This search concerns SnO (Pmn2_1): which pressure brings its minimum direct gap to 1.81 eV, within 0.02 eV? Each run is a calculation with rVV10 in Quantum ESPRESSO. Calculations are possible at 0, 1, 2 and 3 GPa and at no other settings.

The search begins at 1 GPa, with a result of 1.90 eV. Since the result lies above the target and the direction is not yet known, a second run is made at 2 GPa, giving 1.80 eV.

The target is 1.81 eV, and this result falls within the tolerance. The search ends after two runs. By interpolation between the runs, the exact value of 1.81 eV corresponds to about 1.90 GPa.